We now seek, among 12 crystals of space group I-4, a crystal with a density of 5.333 g/cm³, allowing 0.100 g/cm³. The density is obtained with PET-OMat-S in UPET 0.3.1 for one candidate after another. The table below gives the mean atomic mass of each candidate, which is known beforehand.

```
candidate   mean atomic mass (u)
TiSi5N8                     21.5
HfMo2SiO8                   43.9
ZrZnCu2Se4                  74.9
ZnAu2SiSe4                 100.4
MgCdSi2P4                   39.6
ZrHfGe2O8                   45.2
ZnCu2GeSe4                  72.6
In2CuAgSe4                  89.6
HfSi5N8                     30.8
HfSiGe2O8                   40.0
ZrSi5N8                     24.6
CdCuGe2P4                   55.6
```

In earlier results for crystals of space group I-4, the crystals whose mean atomic mass is higher mostly have a density that is higher. This trend guides the choice.

Starting with TiSi5N8, we find a density of 3.466 g/cm³. Too low. Following the rule of thumb, we choose CdCuGe2P4, whose mean atomic mass of 55.6 u is higher, and find 4.396 g/cm³. A linear estimate from the last two results places the target near a mean atomic mass of 90.0 u. The closest candidate left is In2CuAgSe4, with 89.6 u. It yields 5.490 g/cm³. This is too high, so the next candidate should have a lower mean atomic mass: ZrZnCu2Se4, with a mean atomic mass of 74.9 u. It gives 5.266 g/cm³. This crystal satisfies the search, which ends here after four runs.